We searched for the pressure at which Ge2TeSe (P4/mmm) had a lattice parameter a of 4.029 Å, allowing a deviation of 0.002 Å. All runs used LDA in CP2K. We restricted ourselves to 0, 0.5, 1, 1.5 and 2 GPa, because no calculations could be carried out at any other setting.

We started at 0 GPa and got 4.040 Å.

We were too high at this stage. Since pressure usually shortens the lattice parameters, we moved to 1 GPa, on the side that should correct this. That run gave 4.019 Å.

A linear estimate from the last two runs put the target near 0.52 GPa. We used 0.5 GPa, the closest setting we could take, and obtained 4.029 Å.

The value lay within the tolerance, and the search was complete after three runs.